Using r2SCAN in VASP 6.6.1, the minimum direct gap was computed candidate by candidate to find, among 12 crystals of space group R3, one at 3.65 eV within 0.10 eV. All calculations used structures previously relaxed with PBE. For all candidates, the mean atomic mass was available beforehand and is listed below.

| candidate | mean atomic mass (u) |
|---|---|
| Sc2GeSnO6 | 37.72 |
| TaNbAg2O6 | 58.56 |
| Na3PH6O7 | 12.82 |
| NaLiTaNbO6 | 39.98 |
| La5YO9 | 61.83 |
| ZnPdPb2O6 | 68.22 |
| NaLiTa2O6 | 48.78 |
| NaLiTa2Se6 | 86.57 |
| Cd2GeSnO6 | 51.22 |
| ScGa2InO6 | 39.52 |
| CaSc2SnO6 | 34.47 |
| RbLiNb2O6 | 37.42 |

For crystals of space group R3, earlier results indicated that the minimum direct gap was mostly smaller when the mean atomic mass was higher. The choice of candidates followed this trend.

1. First, 1.22 eV was obtained for Cd2GeSnO6.
2. As the result was too low, Na3PH6O7 followed, with a lower mean atomic mass of 12.82 u. It gave 5.36 eV.
3. The last two results, joined by a straight line, pointed to a mean atomic mass of about 28.68 u. Among those left, CaSc2SnO6 was closest at 34.47 u, and it gave 4.12 eV.
4. A linear estimate from the last two results indicated a mean atomic mass of about 42.68 u. The nearest remaining candidate, NaLiTaNbO6 (39.98 u), yielded 3.64 eV.

The result met the target of 3.65 eV within the tolerance, and this crystal was taken as the one sought.